Among 10 crystals of three elements, we look for a Fermi velocity of 4.8 ×10⁵ m/s, within 0.1 ×10⁵ m/s. The Fermi velocity of each candidate is calculated in turn, with PBE in the unnamed plane-wave code. The crystal structures were relaxed beforehand with a different method, PBEsol.

For every candidate we already know the mean atomic mass, as the following table shows.

\begin{tabular}{lrr}
\hline
candidate & structure & mean atomic mass (u) \\
\hline
TiCo2Cu & P3m1 & 57.3 \\
TaCo2Cu & P3m1 & 90.6 \\
MnGaNi2 & Heusler & 60.5 \\
HfCo2Cu & P3m1 & 90.0 \\
Co2CuW & P3m1 & 91.3 \\
Cd2TeSe & R-3m & 107.8 \\
LiVSe2 & R-3m & 54.0 \\
CuPtTe2 & P4/mmm & 128.5 \\
LaMnZn2 & P4/mmm & 81.2 \\
NbCo2Cu & P3m1 & 68.6 \\
\hline
\end{tabular}

Among crystals of three elements, a higher mean atomic mass has mostly gone with a higher Fermi velocity in earlier results. This tells us where to look first. We start with MnGaNi2. Its Fermi velocity is 4.2 ×10⁵ m/s. That is too low, so we turn to a crystal with a higher mean atomic mass: NbCo2Cu, with 68.6 u. It gives 3.1 ×10⁵ m/s. This is a reminder that mean atomic mass is only a guide. The result for NbCo2Cu went the wrong way, and the search goes on. We fell short, so next comes HfCo2Cu, whose mean atomic mass of 90.0 u is higher. Its result is 2.8 ×10⁵ m/s. Here the rule of thumb fails: HfCo2Cu takes us further from the target. The mean atomic mass alone does not decide the result, but we continue. To bring the result up, we pick a crystal with a higher mean atomic mass, namely Cd2TeSe at 107.8 u. The calculation gives 4.8 ×10⁵ m/s. That is within the tolerance, so this crystal is the one we wanted.